Searching crystals that contain gallium for a given effective electron mass

One at a time, 8 crystals that contain gallium are calculated with PBEsol in SIESTA 5.4.2 until one has an effective electron mass of 0.292 mₑ, within 0.010 mₑ. The structures had been relaxed beforehand with LDA.

From earlier calculations, the candidates have the following values of band gap.

| candidate | band gap (eV) |
|---|---|
| ScGa2PO7 (Cm) | 4.04 |
| AlGa4InN6 (Cm) | 1.77 |
| Sc2GaInO6 (P-3m1) | 2.28 |
| Sc2GaPO7 (Cm) | 4.59 |
| Lu2GaInO6 (P-3m1) | 1.22 |
| Ga3AlN4 (P3m1) | 2.57 |
| Al2GaInO6 (P-3m1) | 2.81 |
| AlGa4As5 (Cm) | 0.98 |

For crystals that contain gallium, earlier results link a larger band gap with a larger effective electron mass in most cases. That trend steers the choice of candidate. The search starts with AlGa4InN6, whose effective electron mass comes out at 0.176 mₑ. The result falls short. Choosing a larger band gap leads to Sc2GaInO6 (2.28 eV), which gives 0.290 mₑ. The answer is Sc2GaInO6, at 0.290 mₑ. Two runs were needed.